This section follows a search for the pressure at which the mean nearest-neighbour distance of HfV2SiC4 (P3m1) equals 1.9270 Å within 0.0020 Å, using r2SCAN in VASP. Runs exist for 0, 4, 8 and 16 GPa and for no other settings, so the question has to be answered on this grid.

We start at 0 GPa and obtain 1.9379 Å. As pressure usually brings the atoms closer together, and the present value is too high, the search moves towards 8 GPa. With this setting we obtain 1.9191 Å.

Drawing a straight line through the last two results, we expect the target near 4.6 GPa. We run the closest available setting, 4 GPa, and obtain 1.9276 Å. With this value inside the tolerance, the search is complete after three runs.

All of the runs discussed so far are collected in the following table in the order they were carried out.

| pressure (GPa) | mean nearest-neighbour distance (Å) |
|---|---|
| 0 | 1.9379 |
| 8 | 1.9191 |
| 4 | 1.9276 |